Among 15 crystals that contain niobium, I searched for the one whose density is 6.84 g/cm³, with a tolerance of 0.20 g/cm³. I calculated the density for each candidate in turn using PBE in VASP.

Before calculating anything, I listed the known mean atomic mass of every candidate.

| candidate | mean atomic mass (u) |
|---|---|
| Nb2WCN2 (P3m1) | 68.3 |
| NbCr2C3 (P-3m1) | 38.8 |
| Ba2NdNbO6 (C2/m) | 60.8 |
| TaNb2Si9C12 (P31m) | 31.8 |
| TiNb4C2N3 (R-3m) | 48.6 |
| HfNb5N6 (C2/m) | 60.6 |
| TiTaNb2 (P4mm) | 103.7 |
| BaZrNbPbO6 (P4mm) | 62.5 |
| Ti2NbN3 (I4/mmm) | 38.4 |
| NbWMo2 (Pm) | 117.2 |
| ScNbSe3 (R-3) | 75.0 |
| YHfNbAl (Pmm2) | 96.8 |
| NbVO4 (Imm2) | 34.6 |
| NbGaO4 (Cmmm) | 37.8 |
| SrNb2PbO6 (I-42m) | 57.7 |

Among crystals that contain niobium, a higher mean atomic mass mostly goes with a higher density, according to earlier results. This helped me decide which candidate to try.

The first candidate I calculated was TaNb2Si9C12, and its density came out as 4.60 g/cm³. Because the result was too low, I looked for a higher mean atomic mass and chose SrNb2PbO6 at 57.7 u. I got 7.11 g/cm³. This was too high, so I chose a crystal with a lower mean atomic mass next: TiNb4C2N3, whose mean atomic mass is 48.6 u. It gave 7.48 g/cm³. With TiNb4C2N3, the search moved away from the target instead of closer, so the mean atomic mass is not all that counts. I still went on with the search. To bring the result down, I went to NbCr2C3, which has a lower mean atomic mass (38.8 u). Its result was 6.74 g/cm³. The calculation for NbCr2C3 gave 6.74 g/cm³, which is close enough to 6.84 g/cm³. In total I needed four runs.